### Finding the biaxial strain in the (001) plane that gives CoNi2Pt3 (C2/m) the mean nearest-neighbour distance we want

We want to find the biaxial strain in the (001) plane at which CoNi2Pt3 (C2/m) has a mean nearest-neighbour distance of 2.604 Å, give or take 0.002 Å. To get there, we run EAM in LAMMPS. We can only run it at -1.5, -0.75, 0, +0.75 and +1.5 %, so those are the settings to pick from.

We start at -1.5 % and get 2.564 Å. So far the result is too low. The physics helps here: stretching a crystal usually moves its atoms apart. Following that, we pick 0 %, which comes out at 2.598 Å.

That moved us toward the target but not all the way, so we push on to +0.75 %. It gives 2.604 Å. This result meets the target within the tolerance, and with three runs made, we're finished.